**Selecting one of the crystals that contain arsenic by its mean nearest-neighbour distance**

Which of 13 crystals that contain arsenic has a mean nearest-neighbour distance of 2.4694 Å, within 0.0100 Å? To answer this, we calculate the mean nearest-neighbour distance of one candidate after another with r2SCAN in VASP 6.6.1. The known values of the mean atomic mass for the candidates are given in the following table.

| candidate | mean atomic mass (u) |
|---|---|
| BaFe2As2 (I4/mmm) | 79.8 |
| AlIn2As2P (I-4m2) | 72.9 |
| Al2GaAs2P (I-4m2) | 50.8 |
| Al2Ga2SbAs3 (Cmm2) | 67.5 |
| HfIrAs (half-Heusler) | 148.5 |
| GaIn5Sb3As3 (Cm) | 102.8 |
| AlGa4InAs6 (P3m1) | 72.5 |
| Ga2In2SbAs3 (P3m1) | 89.5 |
| Mo2AsN (Pmm2) | 70.2 |
| Al3GaSb2As2 (Amm2) | 68.0 |
| TaRuAs (half-Heusler) | 119.0 |
| AlBSbAs (Pmm2) | 58.6 |
| Al2GaCd3As3Se3 (Cm) | 76.9 |

The choice is guided by a tendency seen in earlier results for crystals that contain arsenic: a higher mean atomic mass mostly goes with a larger mean nearest-neighbour distance.

Starting with Al2GaCd3As3Se3, we obtain 2.4883 Å. As the result is too high, we proceed to AlGa4InAs6, whose mean atomic mass of 72.5 u is lower. The calculation gives 2.4728 Å. This crystal is therefore the one sought, and the search ends here.